Which of these 12 crystals that contain zinc has a formation energy of -0.5699 eV/atom, within 0.0700 eV/atom? I answered this with MACE-MPA-0 calculations in MACE 0.3.16, one candidate after another.

I list the volume per atom of each candidate here, as known from earlier calculations.

| candidate | structure | volume per atom (Å³) |
|---|---|---|
| MnZnTe2 | C2/m | 24.233 |
| Zn3CdSi2Ge2O12 | P1 | 9.422 |
| Zn3CdO4 | Pm | 13.447 |
| Zn8Ag3Au5 | Pm-3m | 16.096 |
| SrZn2Si2 | Imm2 | 19.719 |
| ZnIn2Se4 | I-4 | 28.551 |
| SrTaZn4Sb4 | P2/m | 23.025 |
| Zn3CdSn2O8 | Imm2 | 12.739 |
| Mg2Zn2CdO5 | Cm | 13.105 |
| Mg2Zn2Te2SeS | P4mm | 22.838 |
| Zn6Te5O | P31m | 25.669 |
| Mg5ZnSe6 | Cmmm | 20.601 |

In earlier results for crystals that contain zinc, the volume per atom and the formation energy mostly rise together, with a larger volume per atom usually meaning a higher formation energy. This guides my choice.

For Mg2Zn2CdO5, the first candidate, I get -1.9489 eV/atom.

The value falls short, so the next candidate is Zn6Te5O, with the larger volume per atom of 25.669 Å³. I get -0.6064 eV/atom.

I stopped here, since this crystal fits the target of -0.5699 eV/atom.